# Finding the biaxial strain in the (010) plane that gives Zr2HfTa3N6 (Pmm2) a target volume per atom

At which biaxial strain in the (010) plane does the volume per atom of Zr2HfTa3N6 (Pmm2) come to 11.26 Å³, within 0.02 Å³? We answer this with calculations using PBE in the unnamed plane-wave code. We restrict the calculations to the settings -1, -0.5, 0, +0.5 and +1 %, since the setup admits no others.

At 0 %, the first calculation yields 11.35 Å³. So far the value is too high. We know that stretching a crystal usually gives it more volume. The next run therefore uses -1 % and returns 11.17 Å³. From a linear estimate through the last two points, the target lies at about -0.50 %. At the nearest setting, -0.5 %, we find 11.26 Å³. The value falls within the tolerance. We stop the search.

Below we list the runs described so far, one row per run, in order of execution.

```
strain (%)  volume per atom (Å³)
0                          11.35
-1                         11.17
-0.5                       11.26
```